Tuning the ionisation energy of Mg2SeS (R3m) by thickness of a film with (11-20) faces

Target: ionisation energy of Mg2SeS (R3m) equal to 6.425 eV, tolerance 0.003 eV. Variable: thickness of a film with (11-20) faces. Method: PBE. Program: CP2K. Atomic positions and cell parameters were taken from a preceding LDA relaxation. Runs are available only at the following settings: 6.1, 10.1, 14.2 and 18.2 Å.

Run 1, at 10.1 Å: 6.381 eV. The value is too low, and the direction of change is not yet known. A second run at 6.1 Å gives 6.144 eV. Direction wrong. Next run on the opposite side, at 14.2 Å: 6.418 eV. Direction correct, step insufficient. Next run at 18.2 Å: 6.425 eV. This meets the target within the tolerance, which concludes the search.